At which biaxial strain in the (0001) plane does the volume per atom of MoSeS (P-6m2) reach 18.916 Å³, within 0.040 Å³? Calculations with PBE+D3(BJ) in GPAW answer this. Only the values -0.8, 0, +0.8 and +1.6 % can be sampled in the calculations.

The first run, at 0 %, gives 18.412 Å³. The value is too low at this point. We moved to +0.8 %, since stretching a crystal usually gives it more volume. The new value is 18.652 Å³. A straight line through the last two runs reaches the target at about +1.68 %. The nearest available setting is +1.6 %, which gives 18.895 Å³. This is within the tolerance of the target. The search ends here.